The question is at which shear strain between [11-20] and [0001] the mean nearest-neighbour distance of TiTaSi2 (P-6m2) equals 2.636 Å, to within 0.002 Å. It is answered by PET-OMAD-S calculations carried out in UPET 0.3.1. Runs are available only at the following settings: 0, +1.12, +2.25 and +3.38 %.

The first run is made at 0 % and gives 2.649 Å. The initial run, at the outermost available setting, gave a value that is too high. One side of the range is left. +2.25 % is tried next and yields 2.624 Å. The last two results, joined by a straight line, put the target near +1.2 %. The run is made at +1.12 %, the closest available setting, and gives 2.637 Å. The search is terminated: the tolerance is satisfied after three runs.